Target: a volume per atom of 10.59 Å³ ± 0.01 Å³ for Zr3Ti2O10 (I4/mmm). Setting varied: pressure. Method: rigid-ion Morse in LAMMPS. Runs are available only at 0, 1.5, 3 and 4.5 GPa.

Run 1 at 0 GPa: 10.65 Å³.

The last result is too high. Given that pressure lowers the volume per atom, the search continues with 1.5 GPa. The result there is 10.59 Å³. This is within the tolerance, and the search ends.